Among 9 crystals with the half-Heusler structure that contain tin, one with a formation energy of -0.853 eV/atom, within 0.030 eV/atom, is sought. Candidates are calculated one at a time with MACE-MPA-0 in MACE 0.3.16. Earlier calculations give the following values of volume per atom for the candidates:

| candidate | volume per atom (Å³) |
|---|---|
| MgAuSn | 23.0 |
| NiSnSb | 21.8 |
| ScAuSn | 23.2 |
| LaPdSn | 27.7 |
| LuAuSn | 24.4 |
| LiTbSn | 24.1 |
| TiFeSn | 18.0 |
| NiSnC | 14.2 |
| HfNiSn | 19.0 |

Earlier results for crystals with the half-Heusler structure that contain tin show that a larger volume per atom mostly goes with a lower formation energy. This guides the choice among the candidates.

The first candidate is LiTbSn, with a formation energy of -0.445 eV/atom.

Since the value is too high, the search moves to a larger volume per atom: LaPdSn (27.7 Å³), giving -0.849 eV/atom.

This crystal meets the target -0.853 eV/atom within the tolerance and ends the search after two runs.